Which of 9 gallium vacancies in crystals that contain phosphorus has a defect formation energy of 2.1 eV, within 0.1 eV? The defect formation energy is calculated with PBEsol in VASP, one candidate at a time. For each candidate, the maximum shift of a host atom is known from earlier calculations:

| candidate | crystal structure | defect | max. shift of a host atom (Å) |
|---|---|---|---|
| Ga3AsP2 | Imm2 | Ga vacancy (next to 1 As and 3 P), cell of 29 atoms | 0.3 |
| AlGa2InP4 | Cm | Ga vacancy (site 1 of 2), cell of 31 atoms | 0.7 |
| AlGa3P4 | Pmm2 | Ga vacancy (site 2 of 2), cell of 31 atoms | 0.2 |
| Al2Ga2SbAs2P | Fmm2 | Ga vacancy, cell of 31 atoms | 0.6 |
| AlGa2InAsP3 | Pm | Ga vacancy (next to 4 P), cell of 31 atoms | 0.4 |
| Ga5Sb2As2P | R3m | Ga vacancy (site 2 of 5), cell of 29 atoms | 2.0 |
| GaInSbP | Pmm2 | Ga vacancy, cell of 31 atoms | 0.6 |
| AlGaAsP | Pmm2 | Ga vacancy, cell of 31 atoms | 0.3 |
| Ga6PN5 | P3m1 | Ga vacancy (site 6 of 6), cell of 35 atoms | 0.3 |

The search draws on a trend seen earlier for gallium vacancies in crystals that contain phosphorus: a larger maximum shift of a host atom mostly comes with a lower defect formation energy.

We start with the Ga vacancy in AlGa3P4: 4.5 eV.

Too high. Next is the Ga vacancy in Ga5Sb2As2P, whose maximum shift of a host atom is larger at 2.0 Å. Result: 2.1 eV.

This crystal meets the target of 2.1 eV, and the search stops here.